Searching crystals that contain zirconium for a target effective hole mass

This record asks which of 11 crystals that contain zirconium has an effective hole mass of 1.14 mₑ, to within 0.04 mₑ. The effective hole mass is calculated for one candidate at a time with LDA in VASP. The crystal structures had been relaxed beforehand with PBEsol, not with the method used for these calculations.

The candidates and their band gaps, as obtained in earlier calculations, are as follows:

\begin{tabular}{lr}
\hline
candidate & band gap (eV) \\
\hline
ZrSiC2 (R3m) & 0.92 \\
BaSrZr2O6 (Amm2) & 3.18 \\
ZrTiPb2O6 (P4/mmm) & 1.56 \\
ZrSi4GeN8 (Pm) & 2.55 \\
BaSrZrTiO6 (Pmmm) & 2.21 \\
CaZrAl2O6 (R32) & 3.72 \\
Zr2HfSnO8 (Amm2) & 2.90 \\
ZrHfPb2O6 (P4mm) & 2.10 \\
KLaZr2O6 (Amm2) & 3.17 \\
ZrGeO4 (P2\_1/c) & 2.53 \\
ZrHf3Se8 (I-42m) & 0.51 \\
\hline
\end{tabular}

For crystals that contain zirconium, earlier results link a larger band gap to a larger effective hole mass in most cases, so candidates were chosen with this in mind. The search begins with Zr2HfSnO8, whose effective hole mass comes out at 1.51 mₑ. Too high. Moving to a smaller band gap, the search takes ZrHfPb2O6, at 2.10 eV, which returns 0.58 mₑ. On a linear estimate the target corresponds to a band gap of about 2.58 eV. Among those left, ZrSi4GeN8 lies closest with 2.55 eV. Its result is 1.16 mₑ. Target reached: ZrSi4GeN8 gives 1.16 mₑ, after three runs in total.